The task is to find which of 8 crystals of space group P-3m1 has a Debye temperature of 321.6 K, within 4.0 K. The Debye temperature is calculated for one candidate at a time, with EAM in LAMMPS. Each candidate has already had its volume per atom calculated, and these earlier results are summarised below.

| candidate | volume per atom (Å³) |
|---|---|
| Ni2Pd | 12.5 |
| NiPd | 13.2 |
| Fe3Co2Pt | 11.5 |
| FeMo2 | 14.4 |
| Fe3Co2Pd | 11.9 |
| Fe3Co2Ni | 11.4 |
| Fe2Co3Pt | 11.4 |
| Au5Mo | 17.3 |

For crystals of space group P-3m1, earlier results indicate that the volume per atom and the Debye temperature mostly move in opposite directions, with a larger volume per atom going with a lower Debye temperature. We let this guide the search.

Beginning with Au5Mo, we find a Debye temperature of 158.3 K. The result is too low, so we pick Ni2Pd, which has a smaller volume per atom of 12.5 Å³. Its calculation gives 334.0 K. A linear estimate based on the last two results gives a volume per atom of about 12.8 Å³, and NiPd, with 13.2 Å³, is closest among the remaining candidates. Its result is 304.7 K. After three runs, the search stops without finding the crystal it was meant to find. The rule behind the search and the values obtained so far place the wanted volume per atom between 12.5 Å³ and 13.2 Å³, but no remaining candidate has a volume per atom in that range. Of the crystals computed, Ni2Pd came closest, with 334.0 K.